Finding the share of Ga replaced by Al at which Ga2O3 (C2/m) reaches a target formation energy

Which share of Ga replaced by Al gives Ga2O3 (C2/m) a formation energy of -3.10 eV/atom, within 0.06 eV/atom? Runs with PBEsol in VASP are carried out until this is settled. Each run must use one of the following settings: 0, 25, 50, 75 and 100 %.

A first calculation is made at 50 %. The result is -2.51 eV/atom. The value is above the target, and one run alone does not indicate the direction of change. A second run at 25 % gives -2.26 eV/atom. The last step went in the wrong direction, so the next run is made on the other side, at 75 %. It gives -2.81 eV/atom. The last step went in the right direction but not far enough, so the next run is made further on, at 100 %. It gives -3.11 eV/atom. The result falls within the tolerance, and the search stops after four runs.